Calculations with PBE+D3(BJ) in GPAW are used to find the share of S replaced by Se at which the lattice parameter c of WS2 (R3m) comes to 18.084 Å, allowing a deviation of 0.050 Å. Calculations can be performed only at the following settings: 0, 25, 50, 75 and 100 %.

At 100 %, the starting point, the result is 19.117 Å. The search began at a setting at the edge of the range, where the value proved too high. This leaves settings on a single side, of which 50 % comes next. Its result is 18.723 Å. The previous step was in the correct direction but insufficient. Continuing to 25 % gives 18.391 Å. A straight line through the last two runs reaches the target at about 2 %. The nearest available setting is 0 %, which gives 18.101 Å. The deviation from the target is within the tolerance, and the search ends here.